**Choosing the biaxial strain in the (110) plane for a desired minimum direct gap in SiO2 (I-4)**

This section determines the biaxial strain in the (110) plane for which SiO2 (I-4) attains a minimum direct gap of 5.725 eV, to within 0.010 eV, using PBE calculations in VASP 6.6.1. Only the settings -1.5, -0.75, 0, +0.75 and +1.5 % are available for the runs.

The first calculation, at 0 %, gives 5.633 eV.

This is too low, and a single run does not show which way the setting should move, so a second run is made at -0.75 %. It gives 5.679 eV.

A linear estimate from the last two points puts the target at roughly -1.50 %. The next run is therefore made at -1.5 %, the nearest available setting, and gives 5.723 eV.

The value now agrees with the target of 5.725 eV within the tolerance, and the search is complete after three runs.

The table below lists all of the runs described above, in the order in which they were carried out.

\begin{tabular}{lr}
\hline
strain (\%) & minimum direct gap (eV) \\
\hline
0 & 5.633 \\
-0.75 & 5.679 \\
-1.5 & 5.723 \\
\hline
\end{tabular}